### Matching a set bulk modulus within crystals of space group P-3m1

Among 12 crystals of space group P-3m1, a bulk modulus of 53 GPa (tolerance 9 GPa) is sought. Each candidate is calculated in turn with PET-OMat-S using UPET.

Previously calculated volume per atom for each candidate:

```
candidate,volume per atom (Å³)
NiCuRu4,13.22
Nb4BP2N,13.97
MnCo6,10.66
BaEuSi4,23.11
Fe2N3,8.00
AlIn2N3,11.49
LiCu4S4,16.13
CaMg2Sb2,28.88
LaAl2N3,11.38
TiNb2CN2,10.73
NiCu2Ag,13.13
Ni3RuSi2,11.48
```

Earlier results for crystals of space group P-3m1 show that those with a larger volume per atom mostly have a lower bulk modulus. This guides the choice. Run 1 is Fe2N3. Its bulk modulus is 292 GPa. The result exceeds the target. Next is a crystal with a larger volume per atom, BaEuSi4 (23.11 Å³), which gives 55 GPa. This is the crystal sought, and the search ends.